# Target density for SiGe2Sn (R3m): search over biaxial strain in the (0001) plane

At which biaxial strain in the (0001) plane does the density of SiGe2Sn (R3m) come to 4.658 g/cm³, within 0.010 g/cm³? Calculations with GFN1-xTB in tblite are used to answer this. Calculations are available only at the following settings: 0, +0.8, +1.6 and +2.4 %.

A first calculation at 0 % gives 4.783 g/cm³. It is known that stretching a crystal usually lowers its density. As the value was too high, the search moved to +1.6 %, and the result was 4.688 g/cm³.

A linear estimate based on the last two runs points to about +2.11 %, and the nearest available setting, +2.4 %, yields 4.640 g/cm³. The target of 4.658 g/cm³ falls between the results for +1.6 % and +2.4 %, which are neighbouring settings. Both results miss it by more than the tolerance. The nearest is +2.4 %, which gives 4.640 g/cm³. On a straight line between the two, the target corresponds to roughly +2.10 %.